The aim is a Young's modulus of 367.09 GPa (tolerance 7.00 GPa) for ScN (rock salt), to be reached by adjusting the share of N replaced by C. All runs are carried out with the unnamed code at the PBE level. Runs are limited to the following settings: 0, 25, 50 and 75 %.

The search is begun at 50 %, where 274.27 GPa is found.

Too low a value is obtained, and with one run alone the direction cannot be judged. A second run at 0 % gives 369.57 GPa.

With 369.57 GPa at 0 %, the result lies within the tolerance, and the search ends after two runs.